### Identification of a crystal with a prescribed mean nearest-neighbour distance among crystals that contain niobium

A mean nearest-neighbour distance of 2.5772 Å, within 0.0300 Å, is sought among 8 crystals that contain niobium. For this purpose, the candidates are calculated individually with UPET at the PET-OMat-S level. For all candidates, the mean atomic mass is available beforehand. The values are listed below.

```
candidate	structure	mean atomic mass (u)
NbCr3O8	Pm	31
TaNbO4	P2_1/c	56
TaNb4	Fmmm	111
Ba3SrNb2O9	P6_3/mmc	55
TaNbMo2As4	Pm	96
NbFeN2	P-4m2	44
NbMoSi2	R-3m	61
TaNbW2CN3	P4mm	87
```

In earlier results for crystals that contain niobium, the mean atomic mass and the mean nearest-neighbour distance mostly increase together. This relation, limited to crystals that contain niobium, served as a guide in the search.

The calculation for TaNbW2CN3, chosen as the first candidate, gives 2.1858 Å.

This result is too low, so a crystal with a higher mean atomic mass is taken next: TaNb4, with a mean atomic mass of 111 u. It gives 2.8475 Å.

The straight line through the latest two results reaches the target near a mean atomic mass of 101 u. TaNbMo2As4, whose mean atomic mass of 96 u is the closest of the remaining candidates, is calculated next and gives 2.5674 Å.

This crystal is thus the one sought, and no further candidates were calculated. In total, three runs were made.